### Selecting a crystal by minimum direct gap from films that contain titanium

Which of 11 films that contain titanium comes to a minimum direct gap of 3.71 eV, within 0.10 eV? Calculations with r2SCAN in the unnamed plane-wave code, made one candidate at a time, answer this. Earlier calculations provide the following values of the mean nearest-neighbour distance for the candidates.

```
candidate         crystal structure                    film  mean nearest-neighbour distance (Å)
BaTiS4(001)                    C2/c                   8.3 Å                               2.3182
Zr5Ti5S2O18(100)                  –  10 Å, S at the surface                               1.9592
ZrTiO4(001)                    P2/c                   5.1 Å                               1.8942
Sr2TiSnO6(100)                 I4/m                   8.5 Å                               2.0376
HfTiNi2Sn2(110)              Pmn2_1                   3.8 Å                               2.3914
Ti3Pb2O8(110)                  C2/m                   5.3 Å                               1.9192
TiO2(101)                  I4_1/amd                   7.0 Å                               1.8510
TiPtGe(110)            half-Heusler                   4.2 Å                               2.4556
K2TiF6(10-10)                 P-3m1                   9.9 Å                               2.0581
TiAlBi2O6(11-20)                R-3                  11.1 Å                               1.9196
Sr2TiO4(100)                 I4/mmm                   3.9 Å                               2.0481
```

Earlier results show a tendency among films that contain titanium: a larger mean nearest-neighbour distance mostly goes with a smaller minimum direct gap. This served as a guide for the choice.

I began with Ti3Pb2O8(110), which gave 3.17 eV. This is too low, so I turned to a crystal with a smaller mean nearest-neighbour distance: TiO2(101), whose mean nearest-neighbour distance is 1.8510 Å. It gave 3.67 eV. That places the crystal within the tolerance, and the search among the candidates ended there.